Which of 10 sheets that contain chromium has a work function of 5.087 eV, within 0.050 eV? The work function is calculated for one candidate at a time, with PBEsol in VASP.

Earlier calculations give the mean nearest-neighbour distance of each candidate. The table lists them.

| candidate | mean nearest-neighbour distance (Å) |
|---|---|
| VCrCl6 | 2.329 |
| CrWPb2Te6 | 2.762 |
| Nb2CrS6 | 2.371 |
| CrPbTe3 | 2.758 |
| VCrF6 | 1.923 |
| CrS2 | 2.318 |
| Cr2FeNiO8 | 1.875 |
| Cr3CoS4Br4 | 2.343 |
| VCrI6 | 2.694 |
| VCrBr6 | 2.484 |

We choose by mean nearest-neighbour distance. For sheets that contain chromium, a larger mean nearest-neighbour distance has mostly gone with a smaller work function.

1. VCrF6 is calculated first. Its work function is 6.025 eV.
2. That is too high. So a crystal with a larger mean nearest-neighbour distance is next: Cr3CoS4Br4, with 2.343 Å. It gives 5.819 eV.
3. Above the target. The next candidate, VCrI6, has a larger mean nearest-neighbour distance of 2.694 Å. It gives 5.228 eV.
4. The value is too high. A larger mean nearest-neighbour distance should help, so we try CrWPb2Te6 (2.762 Å). It gives 4.824 eV.
5. The last two results give a straight line. The target lies at a mean nearest-neighbour distance of about 2.718 Å. Of the candidates left, CrPbTe3 is closest (2.758 Å). It gives 4.849 eV.

Answer: none. After five runs, the wanted mean nearest-neighbour distance should fall between 2.694 Å and 2.758 Å. None of the remaining candidates has a mean nearest-neighbour distance in that interval. The nearest result was VCrI6's, at 5.228 eV.